## Screening crystals that contain gallium for a target maximum zone-centre phonon frequency without LO shift

The target is a maximum zone-centre phonon frequency without LO shift of 633 cm⁻¹, within 20 cm⁻¹, among 13 crystals that contain gallium. The maximum zone-centre phonon frequency without LO shift is obtained for one candidate at a time from RPBE calculations in SIESTA. The known mean atomic masses of the candidates are listed in the table below.

```json
[
  {"candidate": "GaN", "structure": "wurtzite", "mean atomic mass (u)": 42},
  {"candidate": "Ga3Sb2P", "structure": "I-4m2", "mean atomic mass (u)": 81},
  {"candidate": "GaInBiAs", "structure": "Pmm2", "mean atomic mass (u)": 117},
  {"candidate": "Ga2Pt", "structure": "antifluorite", "mean atomic mass (u)": 112},
  {"candidate": "GaIn2As2P", "structure": "P3m1", "mean atomic mass (u)": 80},
  {"candidate": "Ga3Sb2As", "structure": "Imm2", "mean atomic mass (u)": 88},
  {"candidate": "GaInTe2", "structure": "P4/mmm", "mean atomic mass (u)": 110},
  {"candidate": "GaInSe2", "structure": "P4/mmm", "mean atomic mass (u)": 86},
  {"candidate": "Li3GaIn", "structure": "R3m", "mean atomic mass (u)": 41},
  {"candidate": "GaInCu2O4", "structure": "P-3m1", "mean atomic mass (u)": 47},
  {"candidate": "GaBi", "structure": "zinc blende", "mean atomic mass (u)": 139},
  {"candidate": "ScGaCu2O4", "structure": "P-3m1", "mean atomic mass (u)": 38},
  {"candidate": "Ga2Au", "structure": "antifluorite", "mean atomic mass (u)": 112}
]
```

The choice is guided by earlier results for crystals that contain gallium, in which those with a higher mean atomic mass mostly have a lower maximum zone-centre phonon frequency without LO shift.

The first crystal calculated is GaInSe2, with the result 135 cm⁻¹.

Since the value is too low, a candidate with a lower mean atomic mass follows, namely ScGaCu2O4 with 38 u. The calculation gives 681 cm⁻¹.

A straight line through the last two results puts the target at a mean atomic mass of about 42 u. Of the remaining candidates, GaN comes nearest (42 u), and it gives 640 cm⁻¹.

This crystal is the one looked for, and no further candidates need to be examined.